I wanted to find, among 12 films that contain niobium, one with a surface energy of 1.263 J/m² give or take 0.090 J/m². Each candidate was calculated in turn with PBEsol in Quantum ESPRESSO 7.5.

For each candidate, the mean nearest-neighbour distance is known from earlier calculations and is shown below.

```
candidate      crystal structure    film  mean nearest-neighbour distance (Å)
Nb2W(001)                   Fmmm  20.6 Å                                 2.75
Hf2NbN3(001)                Immm   9.5 Å                                 2.17
TaNbC2(11-20)               R-3m   7.9 Å                                 2.14
ScNbO4(100)               Pmn2_1   8.5 Å                                 1.89
NbO(110)                   Pm-3m   9.9 Å                                 2.01
HfNbO4(100)              P-42_1m   4.8 Å                                 1.91
NbW4(110)                 I4/mmm   4.5 Å                                 2.58
Ba2YNbO6(110)              Fm-3m   5.9 Å                                 2.11
NbIrSi(100)                 Pnma   9.6 Å                                 2.47
NbMo2(100)                  Fmmm   7.9 Å                                 2.56
LiNbO2(11-20)           P6_3/mmc   4.3 Å                                 1.93
NbN(11-20)               WC type   7.4 Å                                 2.13
```

I chose the next candidate using a trend from earlier results: for films that contain niobium, a larger mean nearest-neighbour distance mostly means a higher surface energy.

First I calculated NbIrSi(100) and got 3.351 J/m². This is too high, so a crystal with a smaller mean nearest-neighbour distance is next: ScNbO4(100), with 1.89 Å. It gives 1.165 J/m². To bring the value up, LiNbO2(11-20) is chosen for its larger mean nearest-neighbour distance (1.93 Å). Result: 2.394 J/m². Since the value is too high, the next choice is HfNbO4(100), whose mean nearest-neighbour distance is smaller at 1.91 Å. The result is 1.175 J/m². This crystal is the one I was searching for.